**Searching films that contain silicon for a crystal with a chosen ionisation energy**

Calculations with PBEsol in GPAW, one candidate at a time, are used to find which of 9 films that contain silicon has an ionisation energy of 5.055 eV, allowing 0.100 eV. Earlier calculations already provide the band gap of each candidate, listed in the table below.

| candidate | crystal structure | film | band gap (eV) |
|---|---|---|---|
| Lu2Si2O7(110) | C2/m | 5.3 Å | 3.5 |
| SiGeO4(001) | C2 | 19.0 Å | 2.8 |
| ZrSiO4(110) | F-43m | 5.8 Å | 1.2 |
| SiGe2Pb(11-20) | P3m1 | 8.3 Å | 0.2 |
| HfSiO4(110) | I4_1/amd | 9.3 Å | 4.5 |
| Si2Sn(11-20) | P3m1 | 4.1 Å, H-capped | 2.0 |
| Si3GeC2(100) | Imm2 | 6.2 Å | 0.4 |
| Si15P2N18(0001) | – | 7 Å, P at the surface | 1.5 |
| SiCO4(110) | C222_1 | 13.3 Å | 3.0 |

The choice is guided by a trend seen in earlier results for films that contain silicon: those with a larger band gap mostly have a higher ionisation energy as well.

1. The search starts with Lu2Si2O7(110), which gives 6.429 eV.
2. That is too high, so the next candidate should have a smaller band gap: Si2Sn(11-20), with 2.0 eV. It gives 5.007 eV.

That is within the tolerance, so this crystal is the one the search was looking for, found after two runs.